The runs below seek the pressure at which HfSnSe3S (P3m1) has a lattice parameter c of 11.32 Å, within 0.03 Å. All of them were carried out with PBE+D3(BJ) in VASP 6.6.1. Calculations in this data set can be run only at 0, 1.5, 3 and 4.5 GPa, and no intermediate settings are available.

The search begins at 0 GPa, where the result is 11.99 Å. The result up to here was too high. Given that pressure usually shortens the lattice parameters, the appropriate next setting was 3 GPa, and it gave 11.47 Å.

According to a linear estimate based on the last two runs, the target is reached at about 3.9 GPa. The nearest available setting is 4.5 GPa, where the result is 11.31 Å. With this the search was complete, since the result is within the tolerance.

For reference, the following table gives each of these runs in the sequence in which they were performed.

<table>
<tr><th>pressure (GPa)</th><th>c (Å)</th></tr>
<tr><td>0</td><td>11.99</td></tr>
<tr><td>3</td><td>11.47</td></tr>
<tr><td>4.5</td><td>11.31</td></tr>
</table>